Which thickness of a film with (110) faces brings the band gap of SiS2 (I-42d) to 4.154 eV, within 0.003 eV? Calculations with PBE0@PBE in GPAW 26.7.0 can answer this. The crystal structures had been relaxed with LDA before these calculations. No settings other than 5.7, 9.5, 13.3 and 17.1 Å can be used for the runs.

At 13.3 Å, the calculation gives 4.163 eV. The value is above the target. Since one point does not indicate the direction, I tried 5.7 Å next, which gave 3.928 eV. Between 5.7 Å and 13.3 Å the target is crossed, so I chose 9.5 Å within that interval. The result was 4.155 eV. With the result inside the tolerance, the search stops at this point.

For reference, the table below lists all runs described above, in the order in which they were made.

```
thickness (Å)  band gap (eV)
13.3                   4.163
5.7                    3.928
9.5                    4.155
```